## Screening films with (010) faces that contain oxygen for a chosen ionisation energy

Here 12 films with (010) faces that contain oxygen are screened for an ionisation energy of 6.8 eV, with a tolerance of 0.1 eV, by calculating one candidate after the other with HSE06 in VASP. The crystal structures were relaxed beforehand with PBE. Earlier calculations already give the band gap for every candidate, as listed here:

| candidate | crystal structure | film | band gap (eV) |
|---|---|---|---|
| SiCO4(010) | – | 8 Å, O at the surface | 7.58 |
| HfTiO4(010) | P2_1/m | 7.3 Å | 5.04 |
| SnO2(010) | Pbcn | 11.7 Å | 2.44 |
| MgTi2O5(010) | Cmcm | 9.8 Å | 4.19 |
| Al2CO(010) | Ima2 | 7.8 Å | 1.50 |
| TiSnO4(010) | Cmmm | 10.1 Å | 3.03 |
| Mg3ZnO4(010) | C2/m | 7.6 Å | 2.74 |
| SiO2(010) | – | 9 Å, O at the surface | 3.23 |
| Si2N2O(010) | Cmc2_1 | 11.1 Å | 4.47 |
| Mg2ZnCdO4(010) | Cm | 5.1 Å | 3.19 |
| MgZn2CdO4(010) | Amm2 | 8.0 Å | 0.62 |
| LaBO3(010) | P2_1/m | 10.3 Å | 5.49 |

In earlier results for films with (010) faces that contain oxygen, those with a larger band gap have mostly had a higher ionisation energy as well, and this guides the choice here. The first candidate is SiCO4(010), and its ionisation energy comes out at 9.9 eV. The result is too high, so a crystal whose band gap is smaller comes next. That is SiO2(010) (3.23 eV), which gives 7.7 eV. From a straight line through the last two points, the target should lie at a band gap of around 1.45 eV. Al2CO(010), at 1.50 eV, is the closest of those left and gives 4.8 eV. The last two results, joined by a straight line, suggest a band gap of about 2.69 eV. That makes Mg3ZnO4(010) the next choice, with 2.74 eV, and it returns 5.7 eV. Being too low, this calls for a candidate with a band gap that is larger. Mg2ZnCdO4(010), at 3.19 eV, gives 6.6 eV. Unfortunately this one ends without a hit. Every result so far, read together with the rule that steered the search, points to a band gap between 3.19 eV and 3.23 eV, and none of the candidates we haven't tried yet lies in that range. For the record, Mg2ZnCdO4(010) came closest to 6.8 eV with 6.6 eV.